## Searching crystals that contain tin for a target band gap

Which of these 8 crystals that contain tin has a band gap of 2.2 eV, within 0.1 eV? The band gap is calculated for one candidate at a time with PBE in the unnamed code.

The table below gives the mean atomic mass of each candidate, which is known beforehand.

\begin{tabular}{lrr}
\hline
candidate & structure & mean atomic mass (u) \\
\hline
HfSiGeSnO8 & Cm & 43.83 \\
Cu3Ag3Sn2 & P4mm & 93.96 \\
Hf2Sn3O10 & Cmmm & 58.21 \\
SnSb7 & R-3 & 121.38 \\
RbTlSnF6 & P3m1 & 58.06 \\
Hf3SnO8 & Amm2 & 65.18 \\
Sn6As3P & R-3m & 96.80 \\
MnSnBi2O6 & Cm & 68.76 \\
\hline
\end{tabular}

Earlier results for crystals that contain tin show that those with a higher mean atomic mass mostly have a smaller band gap. We use this to choose the next candidate.

We start with SnSb7 and get 0.0 eV. The value falls short, so we pick Sn6As3P, with a lower mean atomic mass of 96.80 u. Its result is 0.0 eV. That is too low, so next is a crystal with a lower mean atomic mass. This is MnSnBi2O6, at 68.76 u, and it gives 0.0 eV. The last result sits below the target. Next comes HfSiGeSnO8, with its lower mean atomic mass of 43.83 u, and it gives 2.3 eV. That fits the target of 2.2 eV. The crystal is found after four runs.